Strain along [100] under uniaxial stress needed for a given maximum zone-centre phonon frequency without LO shift in HfSnO4 (Cmmm)

At what strain along [100] under uniaxial stress is the maximum zone-centre phonon frequency without LO shift of HfSnO4 (Cmmm) equal to 747.5 cm⁻¹, within 2.0 cm⁻¹? PET-OMAD-S calculations in UPET give the answer. The search is limited to -2.4, -1.2, 0, +1.2 and +2.4 %, as runs at other settings are not possible.

First run: +1.2 %, result 738.4 cm⁻¹. The value is below the target. With one run the direction is unknown, so a second run follows at 0 %. It gives 748.5 cm⁻¹. That result is close enough to 747.5 cm⁻¹. The search stops after two runs. Interpolation puts the exact value of 747.5 cm⁻¹ at about +0.12 %.